Which thickness of a film with (001) faces gives the wanted mean nearest-neighbour distance for KF (rock salt)

Target: a mean nearest-neighbour distance of 2.636 Å for KF (rock salt), within 0.002 Å. The setting to vary is the thickness of a film with (001) faces. All runs use PBEsol in Quantum ESPRESSO. Only 5.3, 10.6, 15.9 and 21.2 Å can be used. Other settings are not available for runs.

A first calculation at 5.3 Å gives 2.594 Å. No setting lies past the one used first. That first value was too low. The search can therefore move in one direction only. It moves to 10.6 Å, which gives 2.622 Å. The last step went the right way. It did not go far enough. The next run is at 15.9 Å. It gives 2.632 Å. The value moved toward the target but stopped short. So the next run goes further, to 21.2 Å. The result is 2.636 Å. This is within the tolerance. The search ends.

This table repeats each run described above. The rows keep the original order.

\begin{tabular}{lr}
\hline
thickness (Å) & mean nearest-neighbour distance (Å) \\
\hline
5.3 & 2.594 \\
10.6 & 2.622 \\
15.9 & 2.632 \\
21.2 & 2.636 \\
\hline
\end{tabular}